I searched for the thickness of a film with (11-20) faces at which the surface energy of HfSiC2 (R3m) is 1.715 J/m², give or take 0.020 J/m², using PBE in Quantum ESPRESSO 7.5. Only 5, 6.6, 8.3 and 9.9 Å are available as settings for these runs.

The run at 6.6 Å came first, with 1.469 J/m².

Since the value was too low and a single run gives no direction, I tried 5 Å next and got 1.709 J/m².

This lands close enough to the target of 1.715 J/m², and the search ended after two runs.